**Finding a target change in volume per atom among point defects in crystals that contain chlorine**

We search 12 point defects in crystals that contain chlorine for a change in volume per atom of 16.41 % within 0.10 %, running PET-OMAD-S in UPET for one candidate after another.

Known values of distance to the site's neighbours from earlier calculations are collected here for all candidates.

```
candidate    crystal structure                                                                defect  mean distance to neighbours (Å)
Ca3Cu2Cl2O4             I4/mmm                                                                 25% P                            2.232
K4PCl                     R-3m                                             C-doped, cell of 24 atoms                            3.072
La5Pb3Cl              P6_3/mcm                                            Si-doped, cell of 36 atoms                            3.507
Mg2AsCl                   P3m1  Se-doped, −1.2% biaxial strain in the (0001) plane, cell of 36 atoms                            2.515
Cs2YAgCl6                Fm-3m                                            Cu-doped, cell of 40 atoms                            2.900
Cu3TeS3Cl                  R3m                                            Br-doped, cell of 32 atoms                            2.540
SrCl2                 fluorite                                            Ca-doped, cell of 48 atoms                            2.912
K4Na4AsPCl2                 Pm                                            Te-doped, cell of 24 atoms                            3.360
Cd2PCl                     R3m   S-doped, +2.4% biaxial strain in the (0001) plane, cell of 28 atoms                            2.565
Sc2PCl3                 P4/mmm                                                               16.7% S                            2.510
Ca2AsCl                   P3m1                                             S-doped, cell of 36 atoms                            2.748
Ca3PCl3                  Pm-3m                                             S-doped, cell of 28 atoms                            2.850
```

The choice of candidate follows a trend seen in earlier results for point defects in crystals that contain chlorine: a larger distance to the site's neighbours mostly comes with a smaller change in volume per atom.

1. For Te-doped K4Na4AsPCl2, the first candidate, the calculated change in volume per atom is 2.52 %.
2. Since the value is too low, we choose Ca3Cu2Cl2O4 with 25% P, whose distance to the site's neighbours is smaller at 2.232 Å. The result is 16.43 %.

It is the crystal that was looked for, found after two runs.